The target is a mean nearest-neighbour distance of 2.717 Å for Sc2Ta2GaAs (F222), to within 0.002 Å. The setting varied is biaxial strain in the (010) plane, and each run uses PBE in the unnamed plane-wave code. Of all possible settings, only -1.6, -0.8, 0, +0.8 and +1.6 % are covered by calculations.

At 0 %, the starting point, the result is 2.730 Å. It is known that stretching a crystal usually moves its atoms apart. With the current value too high, the next run uses -0.8 % and yields 2.717 Å. That result meets the target of 2.717 Å within the tolerance, so no further runs are needed.